The task is to find, among 11 crystals that contain niobium, one whose band gap is 4.13 eV within 0.20 eV. Candidates are calculated one by one with HSEsol, using VASP. Before these calculations, all structures were relaxed with PBEsol.

As a guide, the known mean atomic mass of each candidate is collected in the table that follows.

```
candidate,structure,mean atomic mass (u)
NaNbO3,R3c,33
NbCu3S4,P-43m,51
Sr2NbRuO6,P4/mbm,47
Sc2TaNbO8,P2,41
NaLiTaNbO6,R3,40
KLiTaNbO6,R3,42
Hf4NbCrN6,P-3m1,79
LiNbBi2O6,Pm,61
NbS2,rutile,52
NbCu3Se4,P-43m,75
Sr2NbRuO6,P4/mmm,47
```

Earlier results for crystals that contain niobium show that those with a higher mean atomic mass mostly have a smaller band gap. This trend guides the choice of candidates. The search starts with NbCu3S4. Its band gap is 2.68 eV. Since the value falls short of the target, the search moves to Sc2TaNbO8, whose mean atomic mass of 41 u is lower. Its result is 5.22 eV. Above the target as it is, this result calls for a crystal with a higher mean atomic mass. The choice falls on Sr2NbRuO6 (P4/mbm), with 47 u, which gives 0.00 eV. Fitting a straight line to the last two results gives about 42 u as the mean atomic mass for the target. With 42 u, KLiTaNbO6 is the nearest candidate left, and it comes out at 4.15 eV. The calculation for KLiTaNbO6 gives 4.15 eV, which meets the target. In all, four runs were needed.